Which pressure gives SiO2 (P4_32_12) a change in volume per atom of −23.03 % within 0.70 %? Calculations with PET-MAD-S 1.6 in UPET answer this. Calculations are available only at 2.5, 5, 7.5 and 10 GPa.

A first calculation at 2.5 GPa returns −12.42 %. Too high a value from the first run, made at the outermost setting, leaves one side to search. Running 5 GPa next yields −18.79 %. The last two runs, joined by a straight line, point to about 6.7 GPa. At 7.5 GPa, the nearest setting available, the result is −22.78 %. This meets the target within the tolerance, which ends the search.

For reference, the full sequence of runs is tabulated below.

| pressure (GPa) | change in volume (%) |
|---|---|
| 2.5 | −12.42 |
| 5 | −18.79 |
| 7.5 | −22.78 |